**Pressure and the density of Sn2Te6C (C222): locating a target value**

Exercise: at which pressure does the density of Sn2Te6C (C222) reach 4.74 g/cm³, within 0.03 g/cm³? We answer this with calculations using r2SCAN in the unnamed plane-wave code. Calculations are available only at 0, 1, 2 and 3 GPa.

Start with 1 GPa. The calculation returns 4.48 g/cm³. We have a value that is too low. It is known that pressure raises the density. This points to 3 GPa as the next setting. That run gives 4.81 g/cm³. The target falls between the values at 1 GPa and 3 GPa. The next setting, 2 GPa, lies between them. It gives 4.66 g/cm³. The search ends without a match. The results for 2 GPa and 3 GPa lie on either side of 4.74 g/cm³. Both miss the tolerance. We report 3 GPa, which comes closest with 4.81 g/cm³. Drawing a straight line between the two results gives about 2.5 GPa for the target.

The next table sums up every run described above. The order is the order of the runs.

```
pressure (GPa)  density (g/cm³)
1                          4.48
3                          4.81
2                          4.66
```